## Finding the biaxial strain in the (001) plane that gives GeSnO4 (Pmn2_1) a chosen band gap

Which biaxial strain in the (001) plane yields a band gap of 2.59 eV (within 0.02 eV) for GeSnO4 (Pmn2_1)? We answer with HSE06@PBE calculations in GPAW. A relaxation with PBE provides the crystal structures used here. Only -2.4, -1.6, -0.8 and 0 % are available as settings for the runs.

We begin with 0 %. The result is 2.37 eV.
The run at the extreme setting returns a value below the target. This leaves settings on one side only, and the next candidate there is -1.6 %. It yields 2.58 eV.
This matches the target 2.59 eV within the tolerance, so no further run is needed. The search uses two runs.